Among 12 crystals of space group P-6m2, one with a density of 11.3 g/cm³ within 0.4 g/cm³ is sought. The calculations use PBE in VASP, one candidate at a time.

Below, each candidate is listed with its known mean atomic mass.

```
candidate,mean atomic mass (u)
MgTiCd,61.5
Ru3Mo2,99.0
Rb,85.5
ZrCl5,44.7
Cd2Se3,92.3
Ga2PdTe3,104.8
Na2HF,16.5
Cu5Mo,68.9
LiSi3N2,19.9
In2SbN,91.4
LiHf4O3,96.1
Pt3Ge2,146.1
```

In earlier results for crystals of space group P-6m2, mean atomic mass and density mostly rise together: a higher mean atomic mass goes with a higher density. This guides the choice.

The search begins with Na2HF, which gives 2.0 g/cm³. Too low. Next is LiHf4O3, whose mean atomic mass of 96.1 u is higher, with a result of 11.5 g/cm³. At 11.5 g/cm³, LiHf4O3 lies within the tolerance, so the search ends after two runs.